# Worked example: searching crystals that contain cobalt for a target density

Here is a search problem. Which of these 12 crystals that contain cobalt has a density of 15.712 g/cm³ to within 0.400 g/cm³? We answer it with UPET 0.3.1 at the PET-OMat-S level, one candidate after another.

Each candidate's mean atomic mass is known in advance and listed here.

```json
[
  {"candidate": "FeCo3", "structure": "P-3m1", "mean atomic mass (u)": 58.16},
  {"candidate": "La4MnFeCo2Si4", "structure": "I-42m", "mean atomic mass (u)": 74.72},
  {"candidate": "CoNiPt2", "structure": "P3m1", "mean atomic mass (u)": 126.95},
  {"candidate": "Co2Cu", "structure": "I4/mcm", "mean atomic mass (u)": 60.47},
  {"candidate": "CoNi5Si2Ge", "structure": "Amm2", "mean atomic mass (u)": 53.47},
  {"candidate": "CoIrRu", "structure": "I4mm", "mean atomic mass (u)": 117.41},
  {"candidate": "Al3Co", "structure": "P6_3/mmc", "mean atomic mass (u)": 34.97},
  {"candidate": "CoW15", "structure": "Pm-3m", "mean atomic mass (u)": 176.03},
  {"candidate": "FeCoNi", "structure": "P3m1", "mean atomic mass (u)": 57.82},
  {"candidate": "Al8CoCuRh2", "structure": "Cmmm", "mean atomic mass (u)": 45.35},
  {"candidate": "CoNi", "structure": "P2/m", "mean atomic mass (u)": 58.81},
  {"candidate": "SrCoGe2O6", "structure": "C2/c", "mean atomic mass (u)": 38.78}
]
```

Earlier results for crystals that contain cobalt show that those with a higher mean atomic mass mostly have a higher density. We use this to guide the choice. We start with CoNi, which gives 9.044 g/cm³. This is too low, so a crystal with a higher mean atomic mass is chosen next: CoIrRu, with a mean atomic mass of 117.41 u. It gives 14.936 g/cm³. From the last two results, a straight line points to a mean atomic mass of about 125.13 u. Among those left, CoNiPt2 is closest with 126.95 u. The calculation gives 15.505 g/cm³. This crystal meets the target, and we have found it after three runs.